Tuning the minimum optical phonon frequency of Si (diamond) by biaxial strain in the (110) plane

Exercise: at which biaxial strain in the (110) plane does the minimum optical phonon frequency of Si (diamond) reach 505 cm⁻¹, within 1 cm⁻¹? We answer this with LDA calculations in ABINIT. Consider only -1.5, -0.75, +0.75 and +1.5 %, since runs at any other setting are not possible here.

We begin at -1.5 % and obtain 521 cm⁻¹.

The first value is too high, and it was obtained at an end of the range. Only one direction is left. Setting -0.75 % gives 517 cm⁻¹.

The line through the two most recent results meets the target at roughly +1.50 %. Rounded to an available setting, this is +1.5 %, giving 497 cm⁻¹.

Drawing a straight line through the last two results puts the target near +0.60 %. The closest setting available is +0.75 %. It gives 506 cm⁻¹.

This lies within the tolerance, and the search ends.